## Biaxial strain in the (010) plane as a route to a target Fermi velocity in MgW (Cmmm)

Which biaxial strain in the (010) plane gives MgW (Cmmm) a Fermi velocity of 5.18 ×10⁵ m/s, within 0.01 ×10⁵ m/s, is determined here by calculations with PBEsol in VASP 6.6.1. Runs could be performed at -3, -2, -1 and 0 % and at no other settings.

At 0 %, the first run yields 4.95 ×10⁵ m/s. With the first run placed at the extreme end of the range and its result too low, the search could only move in one direction. −1 % was therefore tried next, giving 5.05 ×10⁵ m/s. On a straight line through the two latest results, the target falls at about −2.3 %, and the run at −2 %, the nearest available setting, gives 5.14 ×10⁵ m/s. Further along, at −3 %, the value becomes 5.19 ×10⁵ m/s, the previous step having been too short. That result is within the tolerance, and no further runs were needed.

All of the runs just described appear in the table below, arranged in the order they were performed.

| strain (%) | mean Fermi velocity (×10⁵ m/s) |
|---|---|
| 0 | 4.95 |
| −1 | 5.05 |
| −2 | 5.14 |
| −3 | 5.19 |